Calculations with PBEsol in VASP 6.6.1 determine at which biaxial strain in the (001) plane the mean nearest-neighbour distance of WB (I4_1/amd) reaches 2.099 Å, to within 0.003 Å. The accessible settings are limited to -1.6, -0.8, 0, +0.8 and +1.6 %.

The first run, at +0.8 %, gives 2.110 Å. So far the result is too high. Because stretching a crystal usually moves its atoms apart, the search moves to −0.8 %. The result there is 2.086 Å. Drawing a straight line through the last two points puts the target near +0.07 %. At 0 %, the nearest available setting, the value is 2.098 Å. This matches the target within the tolerance. The search ends here, after three runs.